Pb8TeSe7 (C2/m): finding the right biaxial strain in the (100) plane for a target in-plane stress

At which biaxial strain in the (100) plane does the in-plane stress of Pb8TeSe7 (C2/m) come to -1.51 GPa, give or take 0.10 GPa? We answer this with r2SCAN runs in VASP 6.6.1. The available settings are limited to -2, -1, +1 and +2 %, and the answer must be sought among these.

Run 1 at -1 % gives -0.74 GPa. With the value too high and knowing that more stretching needs more tensile stress, we step over to -2 %. That run gives -1.52 GPa. That is within the tolerance, so the search stops here after two runs.